Adjusting the share of N replaced by C to set the lattice parameter a of Sc3InN4 (Cmmm)

Calculations with PET-OMat-S in UPET were made to find at which share of N replaced by C the lattice parameter a of Sc3InN4 (Cmmm) would come to 6.4804 Å, with a tolerance of 0.0070 Å. Only the settings 0, 6.25, 12.5 and 25 % were open to calculation.

Starting at 25 %, the calculation gave 6.5662 Å.

The first run used the extreme setting at one end of the available range, and its value was already too high. Only settings on one side of it could therefore bring the value down, and the next run used 12.5 %, which gave 6.4815 Å. The run at 12.5 %, with 6.4815 Å, met the target. In all, two runs had been made.